Finding a target band gap in crystals of four elements

We search 12 crystals of four elements for one with a band gap of 2.38 eV, within 0.09 eV. Each candidate is calculated separately with PBEsol in VASP. Geometries were taken from an earlier relaxation with PBE. The table lists the known mean atomic mass of every candidate.

```
candidate	mean atomic mass (u)
Ba7CaPb8O24 (Pm-3m)	76.07
ScAlIn2N4 (Pmm2)	44.70
AlGaInP3 (Cm)	50.74
Sr2ZrRuO6 (I4/m)	46.35
ZrNbPb2O6 (Fm-3m)	69.45
Na2LaLuS4 (C2/m)	61.01
La2MnNiO6 (Fm-3m)	48.74
Pt5IrSi5Ge (Pm)	115.06
ZrHfGe2O6 (P4/mmm)	51.10
MgAlInO4 (R3m)	32.87
Cu4Sn4AsP3 (P-43m)	74.74
LiTi2BiO6 (P4/mmm)	40.76
```

Among crystals of four elements, mean atomic mass and band gap mostly move in opposite directions: a higher mean atomic mass tends to mean a smaller band gap. This guides our choice.

The search begins with Ba7CaPb8O24. The result is 0.00 eV.

The value is below the target. We move to a lower mean atomic mass and try MgAlInO4 (32.87 u), which gives 2.37 eV.

That matches 2.38 eV. The search ends after two runs.